For Si3H (single layer), the biaxial strain in its plane is changed until the film height comes to 9.98 Å, within 0.01 Å. Method: PET-MAD-S 1.6. Program: UPET. Runs are available only at -2, -1, 0, +1 and +2 %.

The search starts at 0 %. The result is 10.05 Å. The value is above the target. With one run the direction is not known, so the second run is at -2 %. Result: 10.13 Å. A straight line through the last two runs reaches the target at about +1.8 %. The nearest setting available is +2 %. It gives 9.98 Å. That is close enough to 9.98 Å. Search done after three runs.

The table below gives every run described above, in order.

```
strain (%),height (Å)
0,10.05
-2,10.13
2,9.98
```